Question: which of 12 crystals of four elements has a maximum zone-centre phonon frequency without LO shift of 674.48 cm⁻¹, within 30.00 cm⁻¹? We calculate the maximum zone-centre phonon frequency without LO shift one candidate at a time, using r2SCAN in the unnamed plane-wave code. For each candidate, the volume per atom is known from earlier calculations. The table lists these values.

\begin{tabular}{lrr}
\hline
candidate & structure & volume per atom (Å³) \\
\hline
Lu2ScAlO6 & C2/m & 11.062 \\
ScZnGaO4 & R3m & 11.261 \\
ZrSi3Ge2N8 & Cc & 12.133 \\
HfSi3Ge2N8 & Cc & 12.073 \\
Cu2ZnSnS4 & I-42m & 19.812 \\
BaTi2PbO6 & Pmm2 & 12.780 \\
ZnAlGaO4 & R3m & 10.273 \\
CuAuPd4Sn2 & Pmmm & 16.179 \\
Ba2NbGaO6 & P4/mmm & 13.280 \\
AlGaInSb3 & Cm & 31.026 \\
Ba2LaRuO6 & R-3 & 15.688 \\
Cd2SiSnP4 & I-4 & 23.318 \\
\hline
\end{tabular}

The choice is guided by earlier results for crystals of four elements. They show that a larger volume per atom mostly comes with a lower maximum zone-centre phonon frequency without LO shift.

Candidate 1 is Cd2SiSnP4. It gives 455.20 cm⁻¹. The value falls short. Cu2ZnSnS4 has a smaller volume per atom, namely 19.812 Å³. We calculate it and get 349.16 cm⁻¹. The result for Cu2ZnSnS4 moved away from the target, against the rule of thumb. So the volume per atom is not all that matters. Since the value is too low, we look for a smaller volume per atom. HfSi3Ge2N8 has 12.073 Å³. It gives 1027.20 cm⁻¹. The last two results suggest, by a straight line, a volume per atom of about 16.099 Å³. Among those left, CuAuPd4Sn2 is nearest with 16.179 Å³. It yields 192.72 cm⁻¹. A linear estimate from the last two points suggests a volume per atom near 13.809 Å³. The closest remaining crystal is Ba2NbGaO6, at 13.280 Å³. The result is 689.34 cm⁻¹. Result: Ba2NbGaO6 gives 689.34 cm⁻¹, which meets the target.